For Ta3NbCo8 (R3m), the aim was to find the biaxial strain in the (0001) plane at which the density came to 11.875 g/cm³, to within 0.040 g/cm³. This was done by calculations with PET-OMat-S, using UPET 0.3.1. Only the settings -1.5, 0, +1.5 and +3 % were open to calculation.

The first run, at -1.5 %, gave 12.370 g/cm³.

The value obtained so far was too high. Since stretching a crystal usually lowers its density, the next run used +1.5 %, which gave 11.882 g/cm³.

Since the value was within the tolerance, the search concluded, having required two runs in all.